This page records a search among 8 films that contain magnesium for an electron affinity of 2.0 eV, with a tolerance of 0.1 eV. Each candidate is calculated in turn with PBE in CP2K. Before these calculations, all structures had been relaxed using LDA.

Earlier calculations provide the band gap for every candidate, shown here.

```
candidate,crystal structure,film,band gap (eV)
MgSnSeS(11-20),R3m,7.8 Å,1.3
MgSnTeS(11-20),R3m,10.1 Å,0.6
Mg4SiGe(101),P4/mmm,7.2 Å,0.6
MgSnO3(0001),R-3,4.6 Å,3.3
MgZnO2(010),Cm,8.1 Å,2.1
MgTi2O5(001),Cmcm,14.8 Å,2.3
MgSiO3(10-11),R-3,11.7 Å,3.5
Mg2SeS(11-20),R3m,10.1 Å,2.9
```

Earlier results for films that contain magnesium show that those with a larger band gap mostly have a smaller electron affinity, which guides the choice. The search begins with MgTi2O5(001), giving 3.8 eV. This is above the target, so we move to a crystal with a larger band gap, namely MgSiO3(10-11) (3.5 eV), which gives 2.0 eV. This is the crystal we were looking for, so the search ends here.